The question is which of 10 crystals that contain arsenic has an effective electron mass within 0.02 mₑ of 0.64 mₑ. Calculations with PBE+D3(BJ) in VASP are made for one candidate after another. The candidates are listed below together with their minimum direct gap. Each value is taken from earlier calculations.

| candidate | structure | minimum direct gap (eV) |
|---|---|---|
| AlAs | wurtzite | 1.792 |
| Si3Ge3As2P4 | Cm | 0.542 |
| Sb2AsI2Cl | Pmc2_1 | 0.647 |
| SiAsCl | Ima2 | 1.144 |
| Al2AsPO8 | P222 | 3.598 |
| BAs | zinc blende | 3.280 |
| Al4SbAs2P | Amm2 | 0.687 |
| AsPN2F4 | Cm | 3.737 |
| LiAsNF | R3m | 2.413 |
| As2IBrO2 | P4mm | 1.235 |

Among crystals that contain arsenic, a larger minimum direct gap mostly goes with a larger effective electron mass, as earlier results show. The search uses this to choose the next candidate.

1. Beginning with AlAs, the calculated effective electron mass is 0.31 mₑ.
2. A result that is too low calls for a larger minimum direct gap. The candidate AsPN2F4 has 3.737 eV. It yields 0.93 mₑ.
3. Since the result lies above the target, a crystal with a smaller minimum direct gap is taken next: LiAsNF, at 2.413 eV, which gives 0.63 mₑ.

This crystal is therefore the one that was sought.